Identification of a crystal with a given band gap among crystals of space group P-3m1

Among 12 crystals of space group P-3m1, we seek a crystal whose band gap equals 3.56 eV to within 0.20 eV. Candidates are calculated one after the other with r2SCAN+D3(BJ), using GPAW. All calculations use structures relaxed beforehand with PBE+D3(BJ). The mean atomic mass of each candidate is already known and is listed in the following table.

| candidate | mean atomic mass (u) |
|---|---|
| Mg3H4O5 | 13.08 |
| Ga2SeS | 62.62 |
| CuB2I8 | 100.03 |
| Sn2Se3S | 84.40 |
| CdI2 | 122.07 |
| MgB2Cl8 | 29.96 |
| GaInS2 | 62.17 |
| Cu3Bi2 | 121.72 |
| In2SeS | 85.17 |
| ZnB2I8 | 100.20 |
| GeO2 | 34.88 |
| Li2MgO2 | 14.04 |

The selection relies on a trend found earlier for crystals of space group P-3m1: a higher mean atomic mass mostly accompanies a smaller band gap. For ZnB2I8, the first candidate, the calculation gives 0.58 eV. The value lies below the target. Choosing a lower mean atomic mass, the next candidate is GeO2 at 34.88 u, giving 3.58 eV. With this result the search among the crystals is complete, after two runs.